Search log for Mg4ZnO5 (I4/m): which biaxial strain in the (001) plane gives a band gap of 3.00 eV, with a tolerance of 0.02 eV? Each point is a PBEsol calculation in VASP 6.6.1. We can run at -2, -1, 0, +1 and +2 %, with nothing in between.

The search starts at −1 %, which gives 3.37 eV.

Above target so far. To find out which way to go, the next run is at −2 % and gives 3.49 eV.

A straight line through the last two runs reaches the target near +2.1 %. The nearest available setting is +2 %, which gives 3.00 eV.

Close enough to 3.00 eV. Done after three runs.